This search looks for a crystal with a density of states near the Fermi level of 0.149 states/eV per atom, within 0.010 states/eV per atom, among 10 crystals that contain indium. The density of states near the Fermi level is calculated with AM05 in ABINIT, one candidate at a time. The structures used here come from a prior relaxation with PBEsol.

Each candidate's mean atomic mass is available before the search starts. The values are as follows.

<table>
<tr><th>candidate</th><th>structure</th><th>mean atomic mass (u)</th></tr>
<tr><td>InAuO</td><td>P4/mmm</td><td>109</td></tr>
<tr><td>LiInO</td><td>P4/mmm</td><td>46</td></tr>
<tr><td>Li2InPd</td><td>F-43m</td><td>59</td></tr>
<tr><td>TaInS2</td><td>P-6m2</td><td>90</td></tr>
<tr><td>InPd3</td><td>I4/mmm</td><td>109</td></tr>
<tr><td>Al5In2</td><td>I4/mmm</td><td>52</td></tr>
<tr><td>InAgO</td><td>P4/mmm</td><td>80</td></tr>
<tr><td>InBi</td><td>Immm</td><td>162</td></tr>
<tr><td>In2CuSn2</td><td>I4/mmm</td><td>106</td></tr>
<tr><td>NaInO</td><td>P4/mmm</td><td>51</td></tr>
</table>

The choice of candidates is guided by earlier results for crystals that contain indium. In these, the density of states near the Fermi level is mostly higher when the mean atomic mass is higher.

Candidate one is In2CuSn2. It yields 0.419 states/eV per atom. The value exceeds the target. A crystal with a lower mean atomic mass is chosen next: LiInO, at 46 u. It gives 0.149 states/eV per atom. The target of 0.149 states/eV per atom is met by this crystal. The search stops after two runs.